Matching a target maximum zone-centre phonon frequency without LO shift within crystals of two elements

Among 9 crystals of two elements, I searched for one with a maximum zone-centre phonon frequency without LO shift of 196.01 cm⁻¹, to within 20.00 cm⁻¹, calculating candidates one by one with PET-OMAD-S in UPET.

Each candidate is listed with its mean atomic mass, known beforehand.

\begin{tabular}{lrr}
\hline
candidate & structure & mean atomic mass (u) \\
\hline
InAs & zinc blende & 94.9 \\
LiPt5 & P6/mmm & 163.7 \\
SiO2 & P6\_3/mmc & 20.0 \\
Li4Au & R-3m & 44.9 \\
Al2Cu & antifluorite & 39.2 \\
Si7C & Pmm2 & 26.1 \\
BaCl2 & fluorite & 69.4 \\
NaAu2 & cubic Laves & 139.0 \\
WMo2 & CdI2 type & 125.2 \\
\hline
\end{tabular}

For crystals of two elements, earlier results suggest that the maximum zone-centre phonon frequency without LO shift is mostly lower when the mean atomic mass is higher. I pick the next candidate with this in mind.

The first candidate is WMo2, and its maximum zone-centre phonon frequency without LO shift comes out as 232.22 cm⁻¹. To bring the value down I go to a higher mean atomic mass: NaAu2 at 139.0 u gives 204.69 cm⁻¹. I stop at NaAu2, which gives 204.69 cm⁻¹, close enough to 196.01 cm⁻¹. I needed two runs.